The question addressed here is at which pressure the lattice parameter a of Ga3InO6 (Cm) reaches 12.6741 Å, within 0.0200 Å. It is answered by GFN1-xTB calculations in tblite. The set of settings at which runs are possible is limited to 0, 2.5, 5 and 7.5 GPa.

A first calculation at 0 GPa gives 12.8938 Å.

The current value is too high. It is known that pressure usually shortens the lattice parameters. The search therefore moves to 5 GPa, which yields 12.6827 Å.

With this result inside the tolerance, the search ends.